Here there are 13 point defects in crystals that contain bismuth, and the goal is the one whose maximum gap near the Fermi level comes to 1.892 eV, within 0.060 eV. Each candidate is calculated separately with PBEsol, using VASP 6.6.1.

Here is the distance to the site's neighbours for each candidate, taken from earlier calculations:

```
candidate   crystal structure                                                                defect  mean distance to neighbours (Å)
Na3BiO4                  P2/c                                            Ge-doped, cell of 32 atoms                           1.9406
BiSbO4                   Cmmm                                            Cl-doped, cell of 24 atoms                           2.5212
BiSbTe2S                    –                                                       7.14% As, sheet                           2.7140
LaSc2BiO6                  R3                                                                25% Zr                           2.0980
CaMg2Bi2                P-3m1                                            Sn-doped, cell of 30 atoms                           2.9971
LaBiO3                    R3c                                            Ge-doped, cell of 30 atoms                           2.2088
SrMg2Bi2                P-3m1                                                                25% Sn                           2.9124
BiFeO3                    R3c                                            Zr-doped, cell of 30 atoms                           2.1331
TlBiTeSe                  R3m                                            As-doped, cell of 28 atoms                           3.0559
BiSbTe3                     –                                     Ti-doped, sheet, cell of 20 atoms                           2.8238
Bi2S2O                      –                                     Sn-doped, sheet, cell of 20 atoms                           2.2357
Al3GaBiSb3               Pmm2                                            Si-doped, cell of 32 atoms                           2.6550
NbZn2BiN4                  Pm  Sn-doped, −0.75% biaxial strain in the (010) plane, cell of 32 atoms                           2.1979
```

What guides the choice is a trend in earlier results for point defects in crystals that contain bismuth: where the distance to the site's neighbours is larger, the maximum gap near the Fermi level is mostly smaller. Our first pick is Sn-doped Bi2S2O. It comes out at 0.269 eV. We're below the target, so we pick Ge-doped Na3BiO4, whose distance to the site's neighbours of 1.9406 Å is smaller. That gives 1.857 eV. So this is the crystal we were looking for.